Candidates: 10 crystals that contain niobium. Target formation energy: -0.595 eV/atom, within 0.100 eV/atom. Method: PBEsol in Quantum ESPRESSO, one candidate at a time. The mean nearest-neighbour distance of every candidate is known from earlier calculations. It is listed below.

| candidate | structure | mean nearest-neighbour distance (Å) |
|---|---|---|
| Ti5NbC2N2 | C2 | 2.0840 |
| Ta2Nb2WC5 | R-3m | 2.2021 |
| NbAs | rock salt | 2.6087 |
| NbSi2 | P6_222 | 2.5706 |
| K3TaNb2O9 | Cmmm | 2.1564 |
| TaNb7N8 | Fmm2 | 2.2090 |
| KLaNb2O6 | P4/mmm | 2.1597 |
| LiNbS3 | P4mm | 2.3266 |
| Nb3Zn | Pmm2 | 2.6467 |
| NbVN2 | P3m1 | 1.8911 |

For crystals that contain niobium, mean nearest-neighbour distance and formation energy tend to rise together. Earlier results show a larger mean nearest-neighbour distance mostly paired with a higher formation energy. This steers the choice. KLaNb2O6 is calculated first. It gives -2.850 eV/atom. Too low. Nb3Zn, with a larger mean nearest-neighbour distance of 2.6467 Å, comes next. It yields 0.134 eV/atom. By a linear estimate, the target lies near a mean nearest-neighbour distance of 2.5277 Å. The next candidate is NbSi2 (2.5706 Å), the closest left. It gives -0.663 eV/atom. The result matches -0.595 eV/atom. This crystal is the answer.